# Setting the maximum zone-centre phonon frequency without LO shift of GaNi (CsCl type) by way of the biaxial strain in the (110) plane

The aim is to find the biaxial strain in the (110) plane at which GaNi (CsCl type) has a maximum zone-centre phonon frequency without LO shift of 269.41 cm⁻¹, to within 3.00 cm⁻¹. The runs use PBEsol in VASP 6.6.1. Calculations can be done at -3, -2, -1 and 0 % and at no other setting.

At -2 %, the result is 251.22 cm⁻¹. That falls short of the target. A second run at -3 % should show the direction, and it gives 270.27 cm⁻¹.

This meets the target, and we stop. For exactly 269.41 cm⁻¹, interpolation between the runs gives roughly -2.95 %.